Identification of a crystal with a prescribed band gap among films that contain gallium

The task is to identify which of 10 films that contain gallium has a band gap of 1.159 eV within 0.050 eV. Candidates are calculated one after another with PBE, using VASP 6.6.1. For each candidate, the mean nearest-neighbour distance has been obtained in earlier calculations. These values are collected in the table below.

| candidate | crystal structure | film | mean nearest-neighbour distance (Å) |
|---|---|---|---|
| AlGa2InAs4(11-20) | R3m | 8.3 Å | 2.49 |
| GaInBiAs(11-20) | R3m | 8.9 Å | 2.60 |
| Ga3As2P(010) | Imm2 | 18.0 Å | 2.42 |
| GaInO3(100) | C2/m | 6.5 Å | 1.94 |
| Al3GaSb3As(11-20) | R3m | 10.8 Å | 2.60 |
| GaInAsN(11-20) | R3m | 3.7 Å | 2.11 |
| Ga5AsP4(100) | Imm2 | 3.9 Å | 2.32 |
| La3Al2Ga3In(100) | – | 13 Å, In at the surface | 2.88 |
| Al2Ga2InSb5(11-20) | R3m | 8.9 Å | 2.70 |
| Ga5SbAs2P2(11-20) | R3m | 8.1 Å | 2.43 |

The choice of the next candidate was guided by earlier results for films that contain gallium, according to which the band gap mostly falls as the mean nearest-neighbour distance rises.

The first candidate is La3Al2Ga3In(100), for which a band gap of 0.000 eV is obtained. This result is too low, so a crystal with a smaller mean nearest-neighbour distance is taken next: Ga5AsP4(100), with a mean nearest-neighbour distance of 2.32 Å. It gives 1.854 eV. Based on a straight line through the last two values, the target lies at a mean nearest-neighbour distance of approximately 2.53 Å. The closest candidate not yet calculated is AlGa2InAs4(11-20), at 2.49 Å, and its result is 1.147 eV. This crystal is thus the one sought, and no further candidates were calculated. In total, three runs were made.